Which of 14 crystals that contain magnesium has a band gap of 6.3 eV, within 0.2 eV? I calculated the band gap with HSE06 in VASP 6.6.1, one candidate at a time.

The table below lists the formation energy of each candidate, taken from earlier calculations.

\begin{tabular}{lrr}
\hline
candidate & structure & formation energy (eV/atom) \\
\hline
MgZrTlIr & F-43m & -0.4033 \\
MgAg2GeTe4 & I-42m & -0.3687 \\
Mg2HgAs2 & P3m1 & -0.4223 \\
MgGeBi2 & I-42d & 0.0357 \\
Mg5HgSe2S4 & P3m1 & -1.2850 \\
MgHgGe2As4 & I-4 & -0.2003 \\
Mg2ZnAl3Sb3Te3 & Cm & -0.5521 \\
MgZnSe2 & I-42d & -1.1340 \\
Mg2SiPbP4 & I-4 & -0.3237 \\
MgBeCd2Te4 & P3m1 & -0.5973 \\
LiMgSb & half-Heusler & -0.4428 \\
Mg2Al3GaO8 & R-3m & -2.9231 \\
KMg2GaS4 & I-42m & -1.2659 \\
MgSn2SeS2 & I4/mmm & -0.6914 \\
\hline
\end{tabular}

For crystals that contain magnesium, earlier results indicate that a higher formation energy mostly goes with a smaller value of band gap, and I chose the candidates with this in mind.

My first calculation was for Mg2ZnAl3Sb3Te3. The result is 2.2 eV. The result lies below the target, so the next candidate was Mg2Al3GaO8, with a lower formation energy of −2.9231 eV/atom. Its result is 6.4 eV. I therefore take this crystal as the answer to the search, after two runs in total.